The aim here is to find the pressure at which the band gap of AlB3N4 (Pmm2) reaches 2.310 eV, to within 0.020 eV. This was done with calculations using PBE+D3(BJ) in VASP. The calculations were limited to the settings 0, 1.5, 3 and 4.5 GPa. Any answer therefore refers to one of these values rather than to a point in between.

The search began with a run at 0 GPa, giving 2.434 eV. The first run used the setting at one end of the available range, and the value it gave was too high. This meant that only the settings on one side of it were left to try, so the next run used 1.5 GPa, which gave 2.306 eV.

Since this is within the tolerance, the search stopped at this point, having taken two runs. Interpolation between the runs places exactly 2.310 eV at about 1.45 GPa.